We search for the strain along [100] under uniaxial stress that brings the volume per atom of Li2ClF (P4/mmm) to 13.330 Å³ ± 0.020 Å³, using PBE in VASP. Only -1.5, 0, +1.5 and +3 % can be used as settings for the runs.

At 0 %, the first calculation yields 13.201 Å³.

The value so far is too low. Since stretching a crystal usually gives it more volume, the next run uses +3 %, which gives 13.463 Å³.

A straight line through the two latest results crosses the target at roughly +1.5 %. With +1.5 % as the nearest available setting, the run gives 13.331 Å³.

This meets the target within the tolerance, which ends the search.